Calculations with PET-OMAD-S in UPET are used to find the biaxial strain in the (001) plane at which MgO (Pm-3n) has a mean nearest-neighbour distance of 1.948 Å, within 0.002 Å. The available settings are limited to -3, -2, -1 and 0 %.

At 0 %, a value of 1.978 Å is obtained in the first run. The value obtained so far is too high. Since stretching a crystal usually moves its atoms apart, -2 % was run next, and 1.955 Å was obtained.

The last two runs, joined by a straight line, point to about -2.6 %. The nearest setting that can be used is -3 %, where 1.944 Å is found. Neither -3 % nor -2 % gives a result within the tolerance, although the target of 1.948 Å lies between them and no setting exists between the two. The best of them is -3 %, at 1.944 Å. A straight line between their results meets 1.948 Å at about -2.6 %.